## Finding the right biaxial strain in the (001) plane for the density of Y2ZnPt (P4/mmm)

The density of Y2ZnPt (P4/mmm) should come to 8.25 g/cm³, within 0.01 g/cm³. The question is which biaxial strain in the (001) plane achieves this, and PBE calculations in VASP settle it. Runs were possible at a fixed set of values, namely -0.5, 0, +0.5 and +1 %.

At 0 %, the first calculation yields 8.21 g/cm³.

The result is too low. Basic physics says that stretching a crystal usually lowers its density. This makes -0.5 % the sensible next setting. It returns 8.25 g/cm³. The value falls within the tolerance. With two runs, the search is complete.